For YN (rock salt), the thickness of a film with (001) faces is sought at which the minimum direct gap equals 0.610 eV to within 0.020 eV. The calculations employ PBE and were run in FLEUR. Prior to these calculations, the crystal structures had been relaxed with PBEsol. Runs are possible at 4.9, 7.3, 9.7 and 12.1 Å and at no other settings.

The initial run was made at 12.1 Å and produced 0.173 eV. The starting setting was the most extreme one available. Its value fell short of the target. Settings on the far side do not exist, so the search moved the other way. With 9.7 Å, the value is 0.226 eV.

As the last step did not go far enough, though in the right direction, the next setting was 7.3 Å. It produced 0.304 eV. The last step went in the right direction but not far enough, so the next run was made further on, at 4.9 Å. It gave 0.608 eV. The search is therefore complete, having required four runs in total.